Target: density of 6.6 g/cm³ (tolerance 0.1 g/cm³). Candidates: 13 crystals that contain antimony. Method: PET-MAD-S 1.6+D3(BJ), UPET, one candidate per run.

Known values of mean atomic mass for all candidates:

```
candidate	mean atomic mass (u)
In3SbAsP (Pm)	95.35
Bi2Sb2Te5S (C2/m)	133.15
Al2In2SbAs2P (Pm)	73.27
BaMg2Sb2 (P-3m1)	85.89
Al2In2SbP3 (Amm2)	62.29
Sb2Te3 (R-3m)	125.26
Ga2In2Sb2AsP (P1)	89.81
Ga3SbAsP (Cm)	72.80
Ga2BiSb (I-42d)	117.55
Al4SbAs3 (P-43m)	56.81
AlIn3Sb2P2 (Cmm2)	84.61
Bi2Sb2Se3S3 (Pm)	99.46
NaSbBr2Cl2 (Pm)	62.58
```

The choice of the next candidate follows a trend seen in earlier results for crystals that contain antimony: a higher mean atomic mass mostly comes with a higher density.

Bi2Sb2Se3S3 is calculated first. Result: 6.3 g/cm³. Since the value is below the target, Ga2BiSb is chosen for its higher mean atomic mass (117.55 u). Result: 6.5 g/cm³. This is the crystal being searched for, and the search ends.